# Searching crystals that contain aluminium for a chosen minimum direct gap

In this example, the question is which of 17 crystals that contain aluminium has a minimum direct gap of 1.9 eV, within 0.2 eV. We calculate the minimum direct gap for one candidate at a time, using HSE06 in VASP. For the geometry, the structures were taken as relaxed earlier with r2SCAN. Before starting, here is the mean atomic mass of each candidate, which is already known.

| candidate | structure | mean atomic mass (u) |
|---|---|---|
| Sc3AlIn3N7 | Cm | 43.17 |
| Sc3Al2InN6 | Pmm2 | 32.31 |
| Al3Ga2As4P | Imm2 | 55.11 |
| MgHfAl2O6 | R32 | 35.28 |
| Al3InO6 | C2/m | 29.18 |
| Al2GaIn2As5 | R3m | 72.79 |
| ScAlInN3 | P3m1 | 38.13 |
| AlGaInP3 | Imm2 | 50.74 |
| Al3In2P5 | R3m | 46.55 |
| CaAlBiO | P6_3mc | 73.01 |
| GaAl3N4 | R-3m | 25.84 |
| AlBP2 | R3m | 24.93 |
| InAlN2 | Cm | 42.45 |
| Al2O3 | Cmc2_1 | 20.39 |
| Al5GaAs3P3 | P3m1 | 43.53 |
| Al2GaInS6 | P-6m2 | 43.09 |
| AlBPN | P3m1 | 20.69 |

Here a trend helps: among crystals that contain aluminium, a higher mean atomic mass mostly goes with a smaller minimum direct gap, according to earlier results. This guides which candidate to try next.

As a first try, Sc3Al2InN6 gives 2.2 eV. That is too high, so next is a crystal with a higher mean atomic mass: MgHfAl2O6, at 35.28 u. It gives 5.4 eV. Here MgHfAl2O6 breaks the rule of thumb, since its result lies further from the target. This shows that mean atomic mass is not everything, so we keep searching. Because the result is too high, we choose Al2GaIn2As5, whose mean atomic mass of 72.79 u is higher. Its result is 1.0 eV. This is too low, so a crystal with a lower mean atomic mass is taken next: Al3Ga2As4P, with 55.11 u. It gives 2.1 eV. This crystal matches the target, which ends the search after four runs.